Finding the biaxial strain in the (110) plane that gives ThAl2Au2 (P4/nmm) the right strain normal to the plane

To settle which biaxial strain in the (110) plane yields a strain normal to the plane of 1.12 % for ThAl2Au2 (P4/nmm), within 0.20 %, a series of r2SCAN calculations was run in the unnamed code. Because runs can only be performed at -1.5, -0.75, +0.75 and +1.5 %, the question comes down to choosing among these settings.

At +0.75 %, the opening run comes out at -0.69 %. So far the result is too low. Physics offers a guide here: a crystal that is stretched in a plane usually gets thinner across it. Following that hint, the next run uses -0.75 % and yields 0.75 %.

The last step went the right way but not far enough, so the next run goes further, to -1.5 %. It gives 1.58 %. No available setting delivers the target of 1.12 % within the tolerance. It lies between the results of the neighbouring settings -1.5 % and -0.75 %, of which -0.75 % is closer at 0.75 %. Drawing a straight line between those two results suggests the target would be met at around -1.08 %.